Among 15 crystals of space group R3m, one with a minimum optical phonon frequency of 70.86 cm⁻¹ (tolerance 6.00 cm⁻¹) is sought. Each candidate is calculated in turn with optB88-vdW in SIESTA.

From earlier calculations, the candidates have the following volumes per atom.

```
candidate  volume per atom (Å³)
Cd2AsCl                    29.0
Cd2AsI                     33.1
ScBiTeSe2                  28.5
CdHgSeS                    28.3
AlBP2                      16.6
SiSnC2                     13.7
ScSbTeSe2                  27.6
Al2SeS                     24.1
ZnCdSeS                    24.9
Cd2TeSe                    32.8
Zn4TeSe3                   24.7
MoTeS                      21.9
NbSbF                      19.7
Hg2TeSe                    33.5
GaBN2                       8.9
```

The choice is guided by earlier results for crystals of space group R3m: a larger volume per atom mostly means a lower minimum optical phonon frequency.

The first candidate is Cd2AsCl, with a minimum optical phonon frequency of 20.76 cm⁻¹.

The result is too low. Al2SeS, with the smaller volume per atom of 24.1 Å³, follows and gives 73.38 cm⁻¹.

This matches 70.86 cm⁻¹ within the tolerance, so this crystal is the one looked for.